The task: find the biaxial strain in the (001) plane that gives LaH2 (fluorite) an in-plane stress of 0.4 GPa, within 0.1 GPa. We use PBEsol in the unnamed code. The available runs use -1, -0.5, +0.5 and +1 %, and nothing lies in between.

At −1 %, the first calculation yields −0.8 GPa.

So far the value is too low. We know that more stretching needs more tensile stress. This points to −0.5 % as the next setting, and it yields −0.4 GPa.

A linear estimate from the last two runs puts the target near +0.50 %. We run the nearest available setting, +0.5 %, and obtain 0.4 GPa.

With this value inside the tolerance, no further run is needed.